## Searching among films with (010) faces for a target ionisation energy

To find which of 9 films with (010) faces reaches an ionisation energy of 6.347 eV within 0.090 eV, the candidates are calculated one by one with revTPSS in VASP. Relaxed structures were taken from a prior step with PBEsol.

The table below lists the band gap of each candidate, taken from earlier calculations.

| candidate | crystal structure | film | band gap (eV) |
|---|---|---|---|
| Ga3In2SbAs4(010) | Cm | 4.2 Å | 1.508 |
| Mg2SnO4(010) | Pbam | 14.7 Å | 3.170 |
| AlIn2N3(010) | Imm2 | 5.1 Å | 0.312 |
| Ge5Te2Se2S(010) | Cm | 4.0 Å | 0.959 |
| TaAlO4(010) | C2/c | 15.0 Å | 3.153 |
| Al2GaN3(010) | – | 14 Å, Al at the surface | 2.365 |
| Y2Sc2InN5(010) | Immm | 9.3 Å | 0.746 |
| Pb5SeS4(010) | Immm | 11.9 Å | 1.159 |
| Ga2InAsP2(010) | Imm2 | 8.0 Å | 0.836 |

As earlier results for films with (010) faces show, those with a larger band gap tend to have a higher ionisation energy, which serves as a guide in choosing candidates. First, Ga3In2SbAs4(010) is calculated, giving an ionisation energy of 5.097 eV. The result is too low, so the next candidate should have a larger band gap: TaAlO4(010), at 3.153 eV, which gives 6.995 eV. A straight line through the last two results puts the target at a band gap of about 2.591 eV. Of the candidates left, Al2GaN3(010) comes nearest at 2.365 eV, and it gives 5.585 eV. After three runs, the search ends without a match. Going by the results so far and the rule that guided the search, the wanted crystal should have a band gap between 2.365 eV and 3.153 eV, yet none of the untried candidates falls in that range. The closest result was that of TaAlO4(010), with 6.995 eV.